### Selecting a crystal from crystals of space group P-3m1 by its bulk modulus

Here 8 crystals of space group P-3m1 are screened for a bulk modulus of 121.75 GPa, within 9.00 GPa. The bulk modulus of each candidate is computed separately with MACE-MPA-0 in MACE 0.3.16.

Earlier calculations give the volume per atom of every candidate. These values are collected in the table below.

| candidate | volume per atom (Å³) |
|---|---|
| Y2PTe2O | 21.65 |
| Lu3Sb2S | 25.15 |
| NbVN2 | 9.93 |
| HfZnCu2O4 | 13.12 |
| Ta2Co3Si4 | 14.42 |
| LaYSc2O6 | 14.54 |
| TaNb2Ru9 | 15.07 |
| HfTa2CN2 | 11.21 |

Among crystals of space group P-3m1, a larger volume per atom mostly goes with a lower bulk modulus, as earlier results show. The search uses this to choose the next candidate.

The first candidate is Lu3Sb2S. Its bulk modulus comes out as 70.55 GPa. Being below the target, this calls for a candidate with a smaller volume per atom. TaNb2Ru9, at 15.07 Å³, gives 254.03 GPa. A straight line through the last two points indicates a volume per atom of about 22.34 Å³, and Y2PTe2O, whose volume per atom of 21.65 Å³ is the nearest among the rest, returns 74.87 GPa. The three runs did not yield a crystal that meets the target of 121.75 GPa. On the basis of the results and the search rule, such a crystal would have a volume per atom between 15.07 Å³ and 21.65 Å³. There is no remaining candidate in that range. The closest value obtained was 74.87 GPa, for Y2PTe2O.